### Among crystals of four elements, one crystal with the wanted minimum direct gap

This search covers 9 crystals of four elements. The target is a minimum direct gap of 1.6 eV, within 0.1 eV, calculated with HSE12s in the unnamed code for one candidate at a time. Structural relaxation had been carried out earlier with HSE06, not with the method of these calculations.

For all candidates the mean atomic mass is known in advance, as listed here.

| candidate | structure | mean atomic mass (u) |
|---|---|---|
| Al2Ag2TeSe3 | C2 | 79.28 |
| ZnCd4Te4Se | R3m | 110.44 |
| Ba3Ti2SnO9 | P-3m1 | 51.36 |
| Cd4HgTe4Se | R3m | 123.96 |
| Mg2AlAgS4 | I-42m | 38.96 |
| Ba3ZrTi2O9 | P-3m1 | 49.53 |
| MgCd4Te4Se | R3m | 106.33 |
| In2Ag2TeSe3 | C2 | 101.24 |
| ZnCd2Hg2S5 | Cm | 85.17 |

Earlier results for crystals of four elements show that those with a higher mean atomic mass mostly have a smaller minimum direct gap. This guides the choice of candidates. For the first candidate, MgCd4Te4Se, the minimum direct gap is found to be 1.4 eV. The result falls short of the target, so the search turns to a lower mean atomic mass. With In2Ag2TeSe3, whose mean atomic mass is 101.24 u, the value is 1.1 eV. With In2Ag2TeSe3, the value moved the wrong way, despite the guide. The mean atomic mass does not account for everything, and further candidates are calculated. As the value is below the target, Al2Ag2TeSe3 is tried next, having a lower mean atomic mass (79.28 u). It yields 2.3 eV. A linear estimate places the target at a mean atomic mass of about 92.09 u. Among the remaining candidates, ZnCd2Hg2S5 is nearest with 85.17 u, and its result is 1.6 eV. This lies within the tolerance of the target, and the crystal is the one looked for. The search ends after four runs.